Which of 8 crystals that contain magnesium has an effective electron mass of 0.064 mₑ, within 0.006 mₑ? Candidates are calculated one at a time with AM05 in SIESTA 5.4.2. The geometries were taken from earlier relaxations with r2SCAN. The following table gives the band gap of every candidate. These values come from earlier calculations.

```
candidate       structure  band gap (eV)
Sr2Mg3CdBi2Sb2         Cm            0.6
Ba2MgGe2O7        P-42_1m            3.8
Mg2Zn3O5               Cm            1.7
Mg2GeSnO6              Cc            2.1
Mg2Zn2SiSnO8         C2/m            2.0
MgZnSiO4             Imma            2.9
LaLuMgO4             Aem2            3.9
MgZnSnO4             Imma            1.6
```

For crystals that contain magnesium, earlier results indicate that the effective electron mass is mostly larger when the band gap is larger. This rule guided the next choice.

Mg2Zn2SiSnO8 is calculated first. Its effective electron mass is 0.308 mₑ.

Because the result is too high, MgZnSnO4 is calculated next, as its band gap of 1.6 eV is smaller. It gives 0.278 mₑ.

Too high a value calls for a smaller band gap. The next candidate, Sr2Mg3CdBi2Sb2 with 0.6 eV, gives 0.068 mₑ.

With this result the search is complete: this crystal is the one required.